The aim is to find the share of Ga replaced by Al at which ScGa3O6 (Cm) has a band gap of 3.7 eV to within 0.1 eV, using PBEsol in CP2K 2026.2. Only 0, 33.3, 66.7 and 100 % can be used as settings for the runs.

The run at 100 % comes out at 4.2 eV. Starting from an extreme setting gave a value above the target. That leaves only the settings on one side, and 66.7 % comes next, at 3.7 eV. That meets the tolerance, and the search finishes after two runs.